A formation energy of -1.923 eV/atom, within 0.080 eV/atom, is the target for a search among 11 crystals of space group Immm. Each candidate is calculated in turn with HSE06 in the unnamed plane-wave code.

Values of mean nearest-neighbour distance from earlier calculations are available for all candidates. They are given below.

\begin{tabular}{lr}
\hline
candidate & mean nearest-neighbour distance (Å) \\
\hline
Zr2AlSi2 & 2.574 \\
TiMo3 & 2.683 \\
Al2InFe3Co6 & 2.464 \\
Ir3RuO8 & 1.941 \\
NbCu2 & 2.617 \\
Ba2CuO3 & 2.194 \\
Sr2CuO3 & 2.132 \\
VMo3 & 2.675 \\
Ni2Mo & 2.512 \\
Ti2TaC3 & 2.163 \\
BaSr3O8 & 1.848 \\
\hline
\end{tabular}

The choice is guided by earlier results for crystals of space group Immm, in which a larger mean nearest-neighbour distance mostly came with a higher formation energy.

The search starts with Zr2AlSi2, which gives -0.826 eV/atom. With the result too high, Ti2TaC3 is calculated next, as its mean nearest-neighbour distance of 2.163 Å is smaller. The value obtained is -0.996 eV/atom. A smaller mean nearest-neighbour distance is sought because the last value is too high. The candidate BaSr3O8 (1.848 Å) is taken and gives -1.890 eV/atom. For BaSr3O8, the -1.890 eV/atom obtained lies within the tolerance, so BaSr3O8 is taken as the answer.